## Search among crystals that contain tin for a specified band gap

From a set of 12 crystals that contain tin, a crystal with a band gap of 1.1 eV (tolerance 0.1 eV) is sought. The calculations are carried out with PBEsol in SIESTA, for one candidate at a time.

The following table lists the candidates together with their mean atomic mass, which is already known.

```json
[
  {"candidate": "SnC", "structure": "P3m1", "mean atomic mass (u)": 65.36},
  {"candidate": "SnSb", "structure": "rock salt", "mean atomic mass (u)": 120.23},
  {"candidate": "ZrSnO3", "structure": "P4mm", "mean atomic mass (u)": 51.59},
  {"candidate": "Au2PdSn", "structure": "Heusler", "mean atomic mass (u)": 154.77},
  {"candidate": "SnClF", "structure": "P4/nmm", "mean atomic mass (u)": 57.72},
  {"candidate": "NiAg5Sn2", "structure": "Pmm2", "mean atomic mass (u)": 104.43},
  {"candidate": "HfSiGeSnO8", "structure": "Imm2", "mean atomic mass (u)": 43.83},
  {"candidate": "CuAgAu2Sn2", "structure": "Cmcm", "mean atomic mass (u)": 133.80},
  {"candidate": "Sr4Li4AlSn3", "structure": "P3m1", "mean atomic mass (u)": 63.45},
  {"candidate": "Na2CdSnTe4", "structure": "I-42m", "mean atomic mass (u)": 98.44},
  {"candidate": "Cd2GeSnP4", "structure": "I-4", "mean atomic mass (u)": 67.51},
  {"candidate": "Hf3SnO8", "structure": "P4/mmm", "mean atomic mass (u)": 65.18}
]
```

In earlier results for crystals that contain tin, those with a higher mean atomic mass have, for the most part, a smaller band gap. The selection of candidates takes this into account.

The initial calculation, for SnSb, returns 0.0 eV. This lies below the target. With its lower mean atomic mass of 67.51 u, Cd2GeSnP4 is calculated next and gives 0.7 eV. Too low. The search turns to ZrSnO3, whose mean atomic mass of 51.59 u is lower, and finds 1.3 eV. A linear estimate from the two most recent results places the target near a mean atomic mass of 56.90 u. The closest remaining candidate is SnClF (57.72 u), which yields 2.4 eV. The result for SnClF runs against the expected trend, moving away from the target. The mean atomic mass therefore offers only partial guidance, and the search continues. With the value too high, SnC is chosen next for its higher mean atomic mass of 65.36 u. The calculation returns 1.1 eV. This is close enough to the target of 1.1 eV, and the search concludes with this crystal after five runs.